**Setting the strain along [001] under uniaxial stress to reach a target volume per atom in NbTe4 (P4/mcc)**

At which strain along [001] under uniaxial stress does the volume per atom of NbTe4 (P4/mcc) come to 30.66 Å³, within 0.02 Å³? We answered this with r2SCAN calculations in VASP 6.6.1. Only 0, +0.75, +1.5 and +2.25 % are available as settings for the runs.

The run at 0 % gives 30.22 Å³. It is known that stretching a crystal usually gives it more volume. The result so far was too low, so the next setting was +1.5 %. This gave 30.50 Å³. From a straight line through the last two results, the target lies at about +2.36 %. At +2.25 %, the closest setting, the value is 30.65 Å³. The target was 30.66 Å³, and this result is within the tolerance. The search ended after three runs.